At which biaxial strain in the (100) plane does the median optical transition energy of BeO (P4_2/mnm) equal 14.74 eV, within 0.02 eV? The question is answered by r2SCAN calculations in VASP 6.6.1. The setting can take only the values 0, +1, +2 and +3 %, and no others are available for calculation.

At 0 %, the first run yields 15.16 eV. At the limit of the range the value obtained was higher than required. The search therefore moves inward to +2 %, for which the calculation gives 14.89 eV. Drawing a straight line through the two latest results gives about +3.1 % for the target. The run is made at +3 %, the nearest available setting, and yields 14.75 eV. As this is within the tolerance of the target value, no further runs were made. The search required three runs.